**Identification of a crystal of prescribed formation energy among crystals of space group P3m1 that contain tin**

Among 11 crystals of space group P3m1 that contain tin, the one with a formation energy of -0.16 eV/atom, within 0.03 eV/atom, was sought. The formation energy was calculated for one candidate at a time with r2SCAN+SOC in the unnamed code. Values of the mean nearest-neighbour distance, obtained in earlier calculations, are available for all candidates and are listed below.

```
candidate  mean nearest-neighbour distance (Å)
AgAuPdSn2                               2.7438
Si2SnC5                                 1.7472
Si11Sn                                  2.3690
Si5SnC6                                 1.8976
Ge3Sn2C                                 2.2959
Si2Ge5Sn                                2.4435
Si2Ge2SnC                               2.1911
InAu2SnSb                               2.7982
CdHgSnSe3                               2.6944
CuAuPdSn2                               2.6792
Ge2Sn3C                                 2.4254
```

In the search, use was made of the tendency, seen in earlier results for crystals of space group P3m1 that contain tin, of a larger mean nearest-neighbour distance to go mostly with a lower formation energy.

For Si5SnC6, the first candidate, the calculation gave -0.07 eV/atom. A crystal with a larger mean nearest-neighbour distance was needed after this high value, and Si2Ge2SnC, at 2.1911 Å, was calculated, giving 0.25 eV/atom. The result for Si2Ge2SnC moved away from the target, contrary to the rule of thumb, so the mean nearest-neighbour distance does not alone determine the outcome. The search was continued. As the value exceeded the target, CdHgSnSe3, whose mean nearest-neighbour distance is larger at 2.6944 Å, was calculated next and gave -0.37 eV/atom. A straight line through the last two results indicates a mean nearest-neighbour distance near 2.5239 Å. Among those left, Si2Ge5Sn (2.4435 Å) is nearest and gave 0.06 eV/atom. A straight line through the last two results places the target at a mean nearest-neighbour distance of about 2.5719 Å. Of the remaining candidates, CuAuPdSn2 comes nearest (2.6792 Å), and it gave -0.16 eV/atom. Since the result corresponds to the target of -0.16 eV/atom, this crystal was taken as the one sought.